# Selecting a crystal from crystals that contain calcium by its longitudinal speed of sound

In this section I try to find which of 10 crystals that contain calcium has a longitudinal speed of sound of 5.7 km/s to within 0.1 km/s, calculating the longitudinal speed of sound of one candidate after another with PET-OMAD-S in UPET. The following table gives the mean atomic mass of each candidate, which was known before the search.

```
candidate  structure  mean atomic mass (u)
Sr2CaTe3       P-3m1                  99.7
CaMo2PbO8        I-4                  47.3
CaGa2Se4         I-4                  70.8
CaMoS4        I4_1/a                  44.0
CaMg2SbAs      P-3m1                  57.1
SrCaSbI         Pmmm                  94.1
CaTiPN           R3m                  33.2
CaS        rock salt                  36.1
CaMg2As2       P-3m1                  47.7
CaPd2P2       I4/mmm                  63.0
```

The choice of candidates was guided by earlier results for crystals that contain calcium, which show that those with a higher mean atomic mass mostly have a lower longitudinal speed of sound. The first candidate is CaMoS4, whose longitudinal speed of sound comes out as 4.4 km/s. This is too low, so the next candidate should have a lower mean atomic mass: CaTiPN, with a mean atomic mass of 33.2 u, which gives 7.3 km/s. According to a straight line through the last two results, a mean atomic mass of about 39.2 u should meet the target. The closest of the remaining crystals is CaS, with 36.1 u, which gives 6.6 km/s. This brings the search to an end without a result. The computed values and the rule behind the search point to a mean atomic mass from 36.1 u to 44.0 u for the crystal we want, and the list of untried candidates contains nothing in that window. The closest we came was CaS, at 6.6 km/s.